Among 12 sheets that contain bismuth, which one reaches an electron affinity of 4.19 eV, to within 0.06 eV? Candidates are calculated one by one with r2SCAN+rVV10 in VASP 6.6.1. The crystal structures had been relaxed with PBEsol before these calculations. The following table shows the band gap of the candidates, as obtained in earlier calculations.

| candidate | band gap (eV) |
|---|---|
| BiSb3S6 | 0.94 |
| BiSb3Te6 | 0.98 |
| BiSbSe3 | 0.86 |
| BiSbN2F2 | 2.19 |
| BiAsN2F2 | 2.81 |
| Bi2Se3 | 1.20 |
| BiSbS3 | 0.98 |
| BiSb3Se6 | 0.80 |
| BiSbTe3 | 1.05 |
| Bi4Se3S3 | 1.29 |
| Bi3SbTe6 | 1.14 |
| Bi2Sb4Se9 | 0.81 |

For sheets that contain bismuth, earlier results suggest that a larger band gap mostly goes with a smaller electron affinity, and the choice of candidates follows this.

I start with BiAsN2F2, which gives 3.42 eV. The value falls short, so I move to Bi4Se3S3, where the band gap is smaller (1.29 eV). It gives 3.64 eV. Below target. The next choice is BiSb3Se6, with a smaller band gap of 0.80 eV, giving 4.85 eV. The last two results, on a straight line, call for a band gap near 1.07 eV. BiSbTe3 comes closest with 1.05 eV and gives 4.23 eV. With this, the crystal that meets the target of 4.19 eV is found, and the search ends.